Selecting a crystal by longitudinal speed of sound from crystals that contain gallium

This section looks among 9 crystals that contain gallium for one whose longitudinal speed of sound lies within 0.1 km/s of 4.0 km/s. Each candidate was calculated in turn with r2SCAN in VASP. The table below lists the mean nearest-neighbour distance of each candidate, taken from earlier calculations.

```
candidate     structure  mean nearest-neighbour distance (Å)
Ga4As3P            Pmm2                               2.4092
Al3GaSb2As2        Cmm2                               2.5314
GaIn3Sb4           Amm2                               2.7544
ScGa2N3            P3m1                               1.9740
Sc3GaO            Pm-3m                               2.3536
Ga3SbAs2           P3m1                               2.4907
LaGa3        Cu3Au type                               3.1454
AlGaSbP              Pm                               2.4435
GaN            P4_2/mnm                               1.9202
```

For crystals that contain gallium, earlier results indicate that the longitudinal speed of sound is mostly lower where the mean nearest-neighbour distance is larger. I chose the candidates accordingly.

I began with Sc3GaO, which gave 6.8 km/s. As the result was above the target, the next candidate needed a larger mean nearest-neighbour distance. LaGa3, with 3.1454 Å, gave 4.1 km/s. Its value matches the target of 4.0 km/s within the tolerance, so this is the crystal I was looking for.